**Setting the thickness of a film with (100) faces for a given mean nearest-neighbour distance of ZnSiN2 (Pna2_1)**

The question is at which thickness of a film with (100) faces the mean nearest-neighbour distance of ZnSiN2 (Pna2_1) reaches 1.7471 Å, within 0.0030 Å. It is answered by PBEsol calculations in Quantum ESPRESSO. The runs are restricted to 5.2, 7.9, 10.5 and 13.1 Å.

At 13.1 Å, a value of 1.7739 Å is found in the first run. Too high a value was returned by the first run, made at an extreme setting. This left settings on a single side, of which 7.9 Å was taken next. It gave 1.7464 Å. Since the tolerance is satisfied, the search stops at this point, after two runs.